The task is to find the biaxial strain in the (010) plane that brings the volume per atom of BaTiAg2Se4 (I222) to 25.35 Å³ within 0.03 Å³. I use PBEsol in GPAW 26.7.0 for each run. Runs are only possible at -3, -2, -1 and 0 %.

I start at -2 %, which gives 25.52 Å³. The result is too high. I know that stretching a crystal usually gives it more volume, so the next setting is -3 %. It gives 25.34 Å³. That is close enough to the target of 25.35 Å³, and I stop. For exactly 25.35 Å³, interpolation between my runs gives about -2.94 %.